This workflow searches 10 crystals that contain bismuth for one whose maximum zone-centre phonon frequency without LO shift equals 590.62 cm⁻¹ to within 20.00 cm⁻¹, calculating candidates one after another with PBE in VASP.

The table below lists the mean nearest-neighbour distance of each candidate, as known from earlier calculations.

```
candidate     structure  mean nearest-neighbour distance (Å)
CsBiO2             C2/c                                2.334
K2TaBiO6          Fm-3m                                2.195
Cu2AuBi           F-43m                                2.886
BaLiBi            P-6m2                                3.145
YNiBi      half-Heusler                                2.811
Li6AgBiO6          R-3m                                2.026
InPb2BiO6         Fm-3m                                2.280
NaTi2BiO6          P4mm                                1.959
YPb2BiO6          Fm-3m                                2.293
Ga2BiN3            P3m1                                2.068
```

For crystals that contain bismuth, a larger mean nearest-neighbour distance has mostly been found together with a lower maximum zone-centre phonon frequency without LO shift in earlier results. The search uses this to decide which candidate to calculate next. Beginning with Cu2AuBi, the workflow obtains a maximum zone-centre phonon frequency without LO shift of 87.79 cm⁻¹. The result falls short of the target, so the search moves to Ga2BiN3, whose mean nearest-neighbour distance of 2.068 Å is smaller. It gives 586.18 cm⁻¹. This crystal is therefore the one the search was looking for, and the search ends after two runs.